This search goes through 10 crystals that contain tin until one reaches a bulk modulus of 53.0 GPa within 3.0 GPa. Calculations use PET-OMAD-S in UPET, one candidate at a time.

The table lists the mean nearest-neighbour distance of each candidate, taken from earlier calculations.

```
candidate,mean nearest-neighbour distance (Å)
Cs4SnTeS3 (R3m),2.96
Cs2Mg5Sn3 (I4/mmm),3.13
Zr4AlSn (P-6m2),2.87
MgAuSn (half-Heusler),2.78
Sn3P4 (P6_3/m),2.52
Cu2ZnSnS4 (I-42m),2.30
GeSnO4 (I4_1md),1.91
Y3Mg2Sn (P-3m1),3.15
SnPb2SeS2 (P-3m1),2.93
TiSnAs2Te2 (Imm2),2.79
```

For crystals that contain tin, earlier results link a larger mean nearest-neighbour distance to a lower bulk modulus in most cases. This trend guides which candidate is tried next.

The search begins with Zr4AlSn, whose bulk modulus is 105.0 GPa.

That is too high, so a crystal with a larger mean nearest-neighbour distance comes next: Y3Mg2Sn, with a mean nearest-neighbour distance of 3.15 Å. It gives 48.7 GPa.

The last two results, on a straight line, reach the target at a mean nearest-neighbour distance of about 3.13 Å. We take Cs2Mg5Sn3 (3.13 Å), the nearest remaining, and get 20.5 GPa.

The result for Cs2Mg5Sn3 moved away from the target, against the rule of thumb, so the mean nearest-neighbour distance is not all that counts. Since the value is too low, we choose SnPb2SeS2, whose mean nearest-neighbour distance is smaller at 2.93 Å. The result is 53.3 GPa.

The search therefore ends here, with this crystal as the one sought.